## Finding a crystal with a chosen mean nearest-neighbour distance among crystals of space group R3m that contain nitrogen

Here we have 15 crystals of space group R3m that contain nitrogen, and we look for one with a mean nearest-neighbour distance of 1.8665 Å, within 0.0300 Å. The mean nearest-neighbour distance is calculated for one candidate at a time with r2SCAN in VASP 6.6.1.

For every candidate, the mean atomic mass is known in advance:

| candidate | mean atomic mass (u) |
|---|---|
| ZnCuIN | 67 |
| Sc2Ga2InN5 | 41 |
| B4As2PN | 30 |
| ZrMoCN | 53 |
| In4SbP2N | 82 |
| ZrHfCN | 74 |
| AlInSbN | 69 |
| ScInN2 | 47 |
| Ga4Sb2PN | 71 |
| HfNb2V2N5 | 54 |
| Al3B4N7 | 16 |
| Cu2HN | 36 |
| Ti4NbC2N3 | 35 |
| Al3B2As2N3 | 29 |
| ZrNbCN | 53 |

Earlier results for crystals of space group R3m that contain nitrogen show that those with a higher mean atomic mass mostly have a larger mean nearest-neighbour distance. We use this to guide our choice.

We begin with Sc2Ga2InN5, and the result is 2.1974 Å. We are above the target, which points to a lower mean atomic mass. The next candidate is Al3B4N7, with a mean atomic mass of 16 u, and it gives 1.6187 Å. Following a straight line through the two latest results, we want a mean atomic mass near 27 u. Al3B2As2N3, with 29 u, is the closest one left. It gives 1.8261 Å. A linear estimate based on the last two results points to a mean atomic mass of about 32 u. We pick B4As2PN, whose mean atomic mass of 30 u is nearest among the remaining crystals, and get 1.8606 Å. This crystal meets the target of 1.8665 Å, so no more candidates need to be checked. In total the search took four runs.